Which shear strain between [110] and [001] yields the wanted band gap in Zn5TeSe4 (I-4m2)

At what shear strain between [110] and [001] does the band gap of Zn5TeSe4 (I-4m2) reach 1.14 eV, within 0.01 eV? Calculations with revTPSS in VASP 6.6.1 answer this. r2SCAN was used for the relaxation that preceded these calculations. The choice of setting is limited to 0, +1.5, +3 and +4.5 %.

Start at 0 %. This gives 1.23 eV. The value from the first run is too high. That run used an extreme setting, so every remaining setting lies on one side. We try +1.5 % next and get 1.21 eV.

The step helped but fell short. Continuing to +4.5 % gives 1.14 eV. The target is 1.14 eV, and this result lies within the tolerance. We stop here.